## Picking out one of the crystals of 5 elements by its minimum direct gap

Using HSE06 in VASP, we calculate the minimum direct gap of 11 crystals of 5 elements one at a time until one reaches 4.689 eV, within 0.100 eV. All structures here are relaxed beforehand with r2SCAN.

Below we list the mean atomic mass of the candidates, known beforehand.

| candidate | structure | mean atomic mass (u) |
|---|---|---|
| CsRbAgBiCl6 | F-43m | 74.8 |
| MgCu2SiSe3S | Cm | 56.1 |
| Cu4Hg2GeSnSe8 | Amm2 | 92.4 |
| In2CuAgTe2Se2 | C2 | 101.8 |
| Zn2Sn2SbAsP2 | P1 | 78.4 |
| KBaNbSnO6 | F-43m | 48.4 |
| AlGaIn2AsP3 | Amm2 | 61.8 |
| GaAgHg2Se3S | Cm | 106.0 |
| ZnCuAgSnS4 | I-4 | 60.5 |
| CsRbAgSbCl6 | F-43m | 66.1 |
| CsRbAgAsCl6 | F-43m | 61.4 |

Earlier results on crystals of 5 elements point to a trend: where the mean atomic mass is higher, the minimum direct gap is mostly smaller. This trend guides the choice. We begin the search with CsRbAgAsCl6 and obtain 3.245 eV. Since the value lies below the target, we move to a lower mean atomic mass and take KBaNbSnO6, at 48.4 u. It yields 4.759 eV. This crystal meets the requirement, and we end the search.